I search for the strain along [0001] under uniaxial stress that brings the volume per atom of Tl2SnAs2S6 (P-3) to 27.514 Å³ ± 0.010 Å³, calculating with MACE-MPA-0 in MACE 0.3.16. The settings I can compute are limited to 0, +0.5, +1 and +1.5 %.

At 0 %, the result is 27.240 Å³. My current result is too low, and stretching a crystal usually gives it more volume. I therefore chose +0.5 % and obtained 27.335 Å³. Drawing a straight line through the last two results puts the target near +1.44 %. At +1.5 %, the nearest setting, I obtain 27.518 Å³. This meets the target within the tolerance, which ends the search after three runs.